**Protocol: selecting one of the point defects in crystals that contain arsenic by its change in volume per atom**

Which of 11 point defects in crystals that contain arsenic has a change in volume per atom of -1.32 %, within 0.10 %? I calculate the change in volume per atom candidate by candidate with GFN1-xTB in tblite.

Known values of the distance to the site's neighbours, from earlier calculations, for each candidate:

| candidate | crystal structure | defect | mean distance to neighbours (Å) |
|---|---|---|---|
| InAs | zinc blende | 6.25% Si | 2.31 |
| BAs | I-4m2 | 25% C, −0.8% biaxial strain in the (001) plane | 2.07 |
| AlGa2As3 | P3m1 | Si-doped, cell of 36 atoms | 2.38 |
| Al6As5P | P3m1 | In-doped, cell of 36 atoms | 2.66 |
| In5As4P | Cm | 6.67% Zn | 2.53 |
| Al2GaInAsP3 | Cm | Mg-doped, cell of 48 atoms | 2.48 |
| AlGa4As5 | I-4 | Be-doped, cell of 40 atoms | 2.33 |
| Ga3AlAs4 | Pm | 16.7% Zn | 2.53 |
| Al3Ga2As5 | R3m | Sn-doped, cell of 30 atoms | 2.68 |
| Al5Ga2As7 | C2 | Zn-doped, cell of 28 atoms | 2.55 |
| Al5GaAs3P3 | Cm | Sb-doped, cell of 24 atoms | 2.61 |

I guide the choice by a trend seen in earlier results for point defects in crystals that contain arsenic: those with a larger distance to the site's neighbours mostly have a larger change in volume per atom. Run 1: Si-doped AlGa2As3, with a change in volume per atom of 1.24 %. With the result above the target, I go to a smaller distance to the site's neighbours and calculate BAs with 25% C (2.07 Å). It gives -1.53 %. With the result below the target, I go to a larger distance to the site's neighbours and calculate InAs with 6.25% Si (2.31 Å). It gives -1.27 %. This is the crystal sought. The search is complete.